Target: an effective electron mass of 1.538 mₑ, within 0.030 mₑ, among 13 crystals that contain oxygen. Candidates are calculated sequentially with vdW-DF in SIESTA. Before these calculations, all structures had been relaxed with PBE. The candidates and their band gap, as found in earlier calculations, are as follows.

\begin{tabular}{lrr}
\hline
candidate & structure & band gap (eV) \\
\hline
AlInCdO4 & Imma & 1.6 \\
Hf3GeO8 & P-43m & 4.4 \\
LuScGe2O7 & C2 & 4.0 \\
Sr2LaRuO6 & R-3 & 0.4 \\
RbKLa2Sn4O12 & I4/mmm & 0.9 \\
Mg9ZnCd2O12 & C2/m & 2.7 \\
Al3InO6 & Cm & 2.7 \\
NaAgGeO3 & Pmm2 & 0.6 \\
ZrSn2Pb3O9 & Pmm2 & 1.4 \\
Mg9Zn2CdO12 & C2/m & 3.0 \\
PbZrO3 & Amm2 & 2.8 \\
ZrHfSiGeO8 & Cm & 3.6 \\
Sr2ZrPbO6 & Amm2 & 0.6 \\
\hline
\end{tabular}

The choice of candidate is guided by earlier results for crystals that contain oxygen: in these, the band gap and effective electron mass mostly rise together, so a larger band gap points to a larger effective electron mass. First, NaAgGeO3 is calculated, giving 0.333 mₑ. The last result is short of the target, so the search moves to Hf3GeO8, which has a larger band gap (4.4 eV). It returns 1.557 mₑ. That matches the target within the tolerance, and the search stops.